The aim of this search is to identify, among 12 crystals that contain lead, one whose minimum direct gap equals 2.3 eV to within 0.1 eV. Each candidate was calculated individually with GPAW 26.7.0 with local orbitals at the PBE level. All calculations used structures that had been relaxed beforehand with PBEsol.

The mean atomic mass of each candidate is already known and is listed below.

| candidate | mean atomic mass (u) |
|---|---|
| CaTi2PbO6 (Pmm2) | 44 |
| CaZrHfPbO6 (I-4) | 61 |
| TaPb2PO6 (Amm2) | 72 |
| Pb2TeSe (R-3m) | 155 |
| HfPbO3 (I4/m) | 87 |
| TaPb2SbO6 (Amm2) | 81 |
| Zn2GePbO6 (R3) | 51 |
| Pb6SeS5 (P-3m1) | 124 |
| CsPbBr3 (cubic perovskite) | 116 |
| Pb2TeS (R-3m) | 144 |
| Pb3TeSe2 (P2_1/m) | 151 |
| PbSe (rock salt) | 143 |

Among crystals that contain lead, a higher mean atomic mass has in earlier results mostly gone with a smaller minimum direct gap. The selection of candidates was guided accordingly. The calculation for PbSe, the first candidate, gives 0.3 eV. Being below the target, this result points to a lower mean atomic mass. CaZrHfPbO6, with 61 u, was therefore calculated next and gives 3.4 eV. A linear estimate from the two most recent results places the target near a mean atomic mass of 90 u. The nearest remaining candidate is HfPbO3, with 87 u, which yields 2.3 eV. This crystal is therefore the one sought, and the search ends here.